Among 11 crystals of space group P1 I want to find one with a formation energy of -1.0057 eV/atom, within 0.0700 eV/atom. The formation energy is computed with PBEsol in VASP for one candidate after another.

For each candidate the volume per atom is already available from earlier calculations. I list them here.

| candidate | volume per atom (Å³) |
|---|---|
| Na3LiVInO6 | 14.5 |
| Cd4Si3GeAs4P4 | 22.6 |
| Zr2Hf2TeSe3S4 | 30.8 |
| ZnCuAgSnSe4 | 24.2 |
| Si2Bi3PO14 | 12.9 |
| BPS3O | 16.8 |
| YScAl2N4 | 10.8 |
| Y2TaNbO8 | 11.7 |
| TiGe3N4O2 | 14.6 |
| MgZn2CdO4 | 13.5 |
| AlGa2In2Sb5 | 31.0 |

Earlier results tell me that, for crystals of space group P1, the formation energy mostly follows the volume per atom. This guides which candidate I try next. The first candidate is Na3LiVInO6. It gives -1.9393 eV/atom. The value falls short, so I look for a larger volume per atom and pick ZnCuAgSnSe4, at 24.2 Å³. Its result is -0.3390 eV/atom. Drawing a straight line through the two latest points, I expect the target at a volume per atom of about 20.2 Å³. I take Cd4Si3GeAs4P4, at 22.6 Å³, the nearest one left, and obtain -0.1245 eV/atom. Contrary to what the rule of thumb suggests, Cd4Si3GeAs4P4 is further from the target than before. The volume per atom alone does not settle the matter, so I go on. Since the value lies above the target, I choose a crystal with a smaller volume per atom. This is TiGe3N4O2 (14.6 Å³), which gives -0.9527 eV/atom. That meets the target -1.0057 eV/atom within the tolerance, so the search ends with this crystal.